Among 8 crystals that contain titanium, I looked for one with an elastic constant C33 of 367.1 GPa (within 10.0 GPa), calculating candidates one by one with PET-OMat-S in UPET. The table below gives the formation energy of the candidates, taken from earlier calculations.

```
candidate,formation energy (eV/atom)
ZrTi4N5 (I4/m),-1.75
TiWTe8 (P422),-0.21
Ti3NbN4 (I4/mmm),-1.56
TiTa6 (R-3),0.02
TiVCrN3 (P-3m1),-1.09
Ti3Ta5C4 (P3m1),-0.55
TiAlCu (P3m1),-0.09
TiVMnFe (P4mm),-0.33
```

Earlier results for crystals that contain titanium show that those with a higher formation energy mostly have a lower elastic constant C33, and this is used to guide the choice of candidates.

The first candidate is Ti3NbN4, with a calculated elastic constant C33 of 550.6 GPa.

The value is too high. Moving to a higher formation energy, the next candidate was Ti3Ta5C4, with -0.55 eV/atom, and it gave 336.6 GPa.

The value is too low. Moving to a lower formation energy, the next candidate was TiVCrN3, with -1.09 eV/atom, and it gave 360.6 GPa.

With this result, the crystal sought has been found, after three runs.